This search looks for the pressure giving Si (diamond) a volume per atom of 18.9 Å³, with a tolerance of 0.1 Å³. Each run is a PBE calculation in VASP. We can run at 0, 2, 4, 6 and 8 GPa and at no other settings.

The first run, at 0 GPa, gives 20.4 Å³. 4 GPa was chosen next because pressure lowers the volume per atom and the last value was too high. It comes out at 19.6 Å³. By a linear estimate the target sits at about 7.5 GPa, so the next run is at the nearest available setting, 8 GPa. Result: 18.9 Å³. That is within the tolerance of the target, so the search stops here after three runs.